**ZrHfCo4Si4 (Cmmm): finding the pressure that gives the wanted lattice parameter c**

To find the pressure at which the lattice parameter c of ZrHfCo4Si4 (Cmmm) comes to 5.2595 Å, give or take 0.0040 Å, I did a series of PBE runs in VASP 6.6.1. The only settings available for runs are 0, 2.5, 5 and 10 GPa.

I began with 0 GPa and got 5.2818 Å. The result so far is too high. Since pressure usually shortens the lattice parameters, I moved to 2.5 GPa, which gives 5.2583 Å. That is within the tolerance, so the search ends here.